Which of 15 crystals that contain cadmium has a longitudinal speed of sound of 3.367 km/s, to within 0.070 km/s? We calculate the longitudinal speed of sound for one candidate at a time, using PBEsol in SIESTA.

The table below lists the mean atomic mass of each candidate, which is already known.

| candidate | mean atomic mass (u) |
|---|---|
| MgCd3Se2S2 (Cmm2) | 72.95 |
| Cd3PbS4 (Pm-3m) | 84.08 |
| Al2Cd (CdI2 type) | 55.46 |
| Cd2TeSe (R3m) | 107.85 |
| Zn3CdSe4 (P-43m) | 78.05 |
| CsCdF3 (cubic perovskite) | 60.46 |
| ZnCdSeS (P3m1) | 72.21 |
| Cd2SeS (P3m1) | 83.96 |
| ZnCd3S4 (P-43m) | 66.36 |
| Sc2CdO4 (spinel) | 38.05 |
| Cd4SeS3 (P3m1) | 78.10 |
| ZnCd3TeSe3 (R3m) | 95.89 |
| HgCdSe2 (P6_3mc) | 117.74 |
| MgZn2CdO4 (Amm2) | 41.43 |
| Mg2Cd3TeS4 (I-4m2) | 64.17 |

For crystals that contain cadmium, earlier results suggest that the longitudinal speed of sound is mostly lower where the mean atomic mass is higher. This is our guide in choosing the next candidate.

Our first calculation is for MgCd3Se2S2, and it gives 4.056 km/s.

Since the value is too high, we look for a higher mean atomic mass. ZnCd3TeSe3 has 95.89 u, and its result is 3.617 km/s.

Fitting a straight line to the last two results, we expect the target near a mean atomic mass of 108.95 u. We try Cd2TeSe, the nearest remaining candidate at 107.85 u, and get 3.337 km/s.

That is close enough to the target of 3.367 km/s, so the search ends with this crystal.